## Which thickness of a film with (11-20) faces gives Li4BrCl3 (R-3m) the electron affinity we want?

Using PBE in Quantum ESPRESSO 7.5, I look for the thickness of a film with (11-20) faces at which the electron affinity of Li4BrCl3 (R-3m) equals 1.837 eV, within 0.007 eV. For this exercise, runs are possible at 3.7, 5.6, 7.4 and 9.3 Å only.

My first run, at 3.7 Å, gives 1.924 eV. My first run already used a setting at one end of the range, and its value came out too high. That leaves only settings on one side, so I try 5.6 Å next. It gives 1.915 eV.

The direction is right but the step was not large enough. I continue to 7.4 Å and obtain 1.837 eV. That is close enough to 1.837 eV, and the search ends.